This search looks for the share of S replaced by Se at which the ionisation energy of ZrS2 (single layer) comes to 6.45 eV, within 0.04 eV. Each run uses PBE in VASP. Only the values 0, 25, 50, 75 and 100 % can be sampled in the calculations.

The search begins at 75 %, which gives 5.76 eV.

The value is too low. A second run, at 100 %, is needed to see which way to go. It gives 5.63 eV.

The last step went the wrong way. The next run is at 50 %, on the other side, and gives 5.85 eV.

The last change helped but fell short. At 25 %, further along, the result is 6.16 eV.

A linear estimate from the last two runs puts the target near 2 %. The closest setting is 0 %. It gives 6.45 eV.

The value is within the tolerance. No further runs are needed. The search took five runs.